This brief records a search among 11 crystals that contain carbon for an elastic constant C13 of 45.7 GPa (tolerance 5.0 GPa). Each candidate is calculated in turn with tblite 0.8.0 at the GFN1-xTB level. Previous calculations give the following volumes per atom for the candidates.

```
candidate	volume per atom (Å³)
Si5SnC6 (P3m1)	11.59
Ti3V2CN4 (R-3m)	8.46
GeSnC14 (P-4m2)	7.31
ZrSi3Ge3C (P3m1)	20.90
Ti5C2N3 (R-3m)	9.47
LiCdC12 (P6/mmm)	11.86
Ge4C (I-4m2)	19.23
Ge5Sn2C (R3m)	22.63
Si4GeSnC2 (P3m1)	17.32
HfTiV2C2N2 (P4/mmm)	9.41
TaSi4C5 (R3m)	11.80
```

Previous calculations on crystals that contain carbon show that a lower elastic constant C13 is mostly found together with a larger volume per atom. The next candidate is chosen with this in mind.

GeSnC14 is calculated first. Its elastic constant C13 is 249.0 GPa.

Being too high, the last result points to a larger volume per atom. Ge5Sn2C, with 22.63 Å³, is calculated next and gives 46.9 GPa.

This candidate satisfies the target within the tolerance, which completes the search after two runs.